Which of 12 films with (010) faces has an ionisation energy of 7.85 eV, within 0.07 eV? The ionisation energy is calculated for one candidate at a time. The calculations use HSE06@PBE in GPAW. The geometries were not relaxed in this step. They had been relaxed with PBE before. For each candidate, the band gap has already been calculated. The values are collected below.

| candidate | crystal structure | film | band gap (eV) |
|---|---|---|---|
| GaAlSb2(010) | Pmc2_1 | 22.7 Å | 1.1 |
| Si7Ge(010) | Cmm2 | 19.0 Å, H-capped | 1.0 |
| Zn2CdSe2S(010) | Cm | 6.1 Å | 2.7 |
| Al2SbP(010) | Cm | 8.3 Å | 1.6 |
| Ge4SnTe4S(010) | Cm | 6.3 Å | 1.0 |
| Li2PdO2(010) | Immm | 7.6 Å | 2.8 |
| Al3GaAs3P(010) | Cm | 10.0 Å | 1.5 |
| Zn2SeS(010) | Pmc2_1 | 6.8 Å | 2.8 |
| BiSI(010) | Pnma | 8.3 Å | 2.9 |
| Si3Sn(010) | Fmm2 | 9.7 Å, H-capped | 1.3 |
| AlInO3(010) | Cc | 12.3 Å | 3.7 |
| Cs3RbAg2Au6Se6(010) | – | 11 Å, Ag at the surface | 1.9 |

Earlier results for films with (010) faces show a trend. Those with a larger band gap mostly have a higher ionisation energy. This guides the choice.

Start with Cs3RbAg2Au6Se6(010). The calculation gives 5.18 eV. The value is too low. The next crystal, AlInO3(010), has a larger band gap: 3.7 eV. It gives 7.86 eV. The value lies within the tolerance. The crystal we wanted has been found.